**Worked exercise: searching crystals that contain arsenic for a given mean nearest-neighbour distance**

Our target is a mean nearest-neighbour distance of 2.061 Å, with a tolerance of 0.020 Å. The candidates are 12 crystals that contain arsenic. We compute their mean nearest-neighbour distances one by one with PBE+D4 in CP2K 2026.2. The following table lists the mean atomic mass of each candidate, which is known beforehand.

```
candidate,structure,mean atomic mass (u)
As2S3,C2/m,49
AlGaInAs3,P3m1,73
Ga7InAs7P,Cm,72
Al3BSb2As2,Amm2,61
CaAlAgAs2,Pmmm,65
In5AsP4,Imm2,77
Cu2AuAsSe3S,Cm,83
Al2Ga2AsP3,Pmm2,45
Ca4Cd4As3PCl4,P-6m2,63
CsLaAl2As2,Pm,79
BAs,zinc blende,43
AlBAs2,P-3m1,47
```

Among crystals that contain arsenic, a higher mean atomic mass mostly goes with a larger mean nearest-neighbour distance. This is known from earlier results. It helps us choose the next candidate. The first candidate is Ga7InAs7P. Its mean nearest-neighbour distance comes out as 2.447 Å. That value is too high. A lower mean atomic mass should help, so we try AlBAs2 (47 u). The result is 2.171 Å. The result exceeds the target. The next candidate should have a lower mean atomic mass. We take BAs, whose mean atomic mass is 43 u, and obtain 2.066 Å. The value matches the target within the tolerance. This crystal is the one sought, found after three runs.